Goal: a degree of spin polarisation near the Fermi level of 45.73 %, within 2.00 %, among 10 crystals that contain selenium. Method LDA, program VASP 6.6.1, one crystal per run.

Volume per atom for each candidate, from earlier calculations:

| candidate | structure | volume per atom (Å³) |
|---|---|---|
| FeHSe2 | Pnnm | 13.29 |
| RbTiSeS | Pmm2 | 29.71 |
| La2ScFeSe6 | P4/mmm | 22.86 |
| La2AlRuSe6 | P4/mmm | 22.47 |
| NbVSe4 | P-6m2 | 19.82 |
| KTiSeS | Pmm2 | 28.23 |
| NaTiSeS | Pmm2 | 24.67 |
| Sr2TiMnSe6 | Fm-3m | 22.74 |
| MnZnTeSe | R-3m | 18.97 |
| MnHgTeSe | R-3m | 21.69 |

Earlier results for crystals that contain selenium show that a larger volume per atom mostly goes with a higher degree of spin polarisation near the Fermi level. This guides the choice of candidates here.

1. La2AlRuSe6 first. Result 35.45 %.
2. This is too low, so the next candidate has a larger volume per atom: NaTiSeS, with 24.67 Å³. It gives 46.23 %.

This is the crystal sought. Search closed.